The question addressed here is which biaxial strain in the (001) plane yields a mean nearest-neighbour distance of 2.2274 Å for HfSO (P2_13), within 0.0004 Å. It is answered by PBEsol calculations in VASP 6.6.1. The settings accessible to the calculations are restricted to -0.75, 0, +0.75 and +1.5 %.

At 0 %, a value of 2.2243 Å is obtained. Because stretching a crystal usually moves its atoms apart, and the current value is too low, the search was moved to +0.75 %. There, 2.2257 Å was obtained. The last two runs define a straight line that meets the target near +1.66 %. The closest setting that can be used is +1.5 %, which gives 2.2271 Å. This result meets the target within the tolerance. The search was accordingly concluded, three runs having been made in all.